Here we have 11 crystals that contain silver, and we look for one with a formation energy of -0.5129 eV/atom, within 0.1000 eV/atom. The formation energy is calculated for one candidate at a time with LDA in CP2K.

The mean atomic mass is already known for every candidate. Here it is:

| candidate | structure | mean atomic mass (u) |
|---|---|---|
| CoAgO2 | R-3m | 49.7 |
| Al2CoAg | P4/mmm | 55.2 |
| NiAg2 | I4/mmm | 91.5 |
| In3Ag3Te5Se | Cm | 115.4 |
| InAgBi2 | P-6m2 | 160.2 |
| Al2CuAgTe4 | I-42m | 92.0 |
| Y2ScAg3O6 | C2/m | 53.5 |
| InAgSe2 | I-42d | 95.2 |
| GaAgSeS | I2_12_12_1 | 72.2 |
| NaVAgF6 | F-43m | 32.9 |
| AlGaAg2Se4 | I-4 | 78.5 |

Earlier results for crystals that contain silver show that those with a higher mean atomic mass mostly have a higher formation energy. We use this to guide our choice.

For NiAg2, the first one we try, the formation energy is 0.1813 eV/atom. To bring the value down, we go to a crystal with a lower mean atomic mass: GaAgSeS, at 72.2 u. This gives -0.5076 eV/atom. This crystal matches the target of -0.5129 eV/atom, so we are done after two runs.